My aim is a crystal among 10 crystals with the antifluorite structure with a density of 13.57 g/cm³, give or take 0.40 g/cm³. I run PET-OMAD-S calculations in UPET for one candidate after another. For every candidate I already have the mean atomic mass, given in this table.

```
candidate  mean atomic mass (u)
Ga2Pd                      82.0
Ag2Pt                     136.9
Cd2Si                      84.3
K2Se                       52.4
Ta2Ni                     140.2
Mg2Sn                      55.8
Al2Pt                      83.0
Hg2Ge                     157.9
Sn2Pb                     148.2
Ca2Ge                      50.9
```

Earlier results for crystals with the antifluorite structure show that those with a higher mean atomic mass mostly have a higher density, and I used this to guide my choice. I started with Al2Pt. Its density comes out as 8.07 g/cm³. Since the result is too low, I moved to Ta2Ni, whose mean atomic mass is higher at 140.2 u. The result is 13.67 g/cm³. With this result, I have found the crystal I was looking for, after two runs.